Using PBEsol in VASP 6.6.1, I searched for the biaxial strain in the (0001) plane that brings the density of InNi2Ag3 (P-6m2) to 9.921 g/cm³, within 0.020 g/cm³. Runs can be done at -1, 0, +1 and +2 % and at no other setting.

The first run, at -1 %, gave 10.157 g/cm³. At this point the result was too high. It is known that stretching a crystal usually lowers its density, and that told me which side to search on. The next setting was 0 %, with a result of 10.036 g/cm³. A linear estimate from the last two runs points to about +1.0 %. I used +1 %, the closest available setting, and it gave 9.919 g/cm³. Since this lies within the tolerance, no further runs were needed. The search took three runs in total.